The target was a density of 4.000 g/cm³, within 0.004 g/cm³, for Cs2MnS2 (Ibam), to be reached by choosing the strain along [001] under uniaxial stress. The calculations were done with PET-OMat-S+D3(BJ) in UPET. The calculations could be set up only at the following settings: -2, -1, 0, +1 and +2 %.

A first run was made at 0 %, giving 3.955 g/cm³. The value so far was too low. Since stretching a crystal usually lowers its density, the next run used −2 %, which gave 3.997 g/cm³. This met the target: at −2 % the value was 3.997 g/cm³, after two runs in all.